**Identification of a crystal with a prescribed electron affinity among films with (010) faces that contain oxygen**

Calculations with PBEsol in GPAW are performed on one candidate at a time to find which of 11 films with (010) faces that contain oxygen has an electron affinity of 5.030 eV, within 0.090 eV.

As a starting point, the band gap of each candidate, as determined in earlier calculations, is shown below.

```
candidate	crystal structure	film	band gap (eV)
In2SiSnO7(010)	Cm	4.4 Å	1.776
HfTiO4(010)	P2_12_12	10.1 Å	2.889
Mg2CdO3(010)	Immm	4.4 Å	1.768
CdPbO2(010)	P2_1/m	8.0 Å	2.082
PbO2(010)	–	15 Å, O at the surface	0.146
AlHO2(010)	Pnma	5.7 Å	4.428
CaSc2ZrO6(010)	P2_1/c	7.7 Å	3.682
Mg2SnO4(010)	Pbam	9.8 Å	3.065
La2MgTiO6(010)	P2_1/c	8.4 Å	3.045
Zn2SO(010)	Cm	5.2 Å	2.175
HfWN2O2(010)	Pc	15.1 Å	1.595
```

For films with (010) faces that contain oxygen, it is known from earlier results that the electron affinity is mostly smaller where the band gap is larger. This relation served as a guide in the search.

The first crystal examined is CdPbO2(010), and its electron affinity is 3.120 eV. This result is too low, so a crystal with a smaller band gap is taken next: PbO2(010), with a band gap of 0.146 eV. It gives 6.997 eV. Linear estimation based on the previous two results points to a band gap of about 1.128 eV. Accordingly, HfWN2O2(010), with 1.595 eV, is calculated next, giving 4.994 eV. This crystal meets the target within the tolerance and is thus the one being looked for.